The question here is which pressure gives MgZnPbS3 (Imm2) a density of 5.40 g/cm³, within 0.02 g/cm³. We calculate the density with PBE, using Quantum ESPRESSO. The calculations are possible at 0, 2, 4 and 6 GPa and at no other setting.

The search starts at 0 GPa, where the result is 5.22 g/cm³.

So far the result is too low. We know that pressure raises the density. This points to 4 GPa, which yields 5.54 g/cm³.

We fit a straight line to the last two runs and find the target at roughly 2.3 GPa. Running at 2 GPa, the nearest available setting, gives 5.39 g/cm³.

Since the value is within the tolerance, the search ends.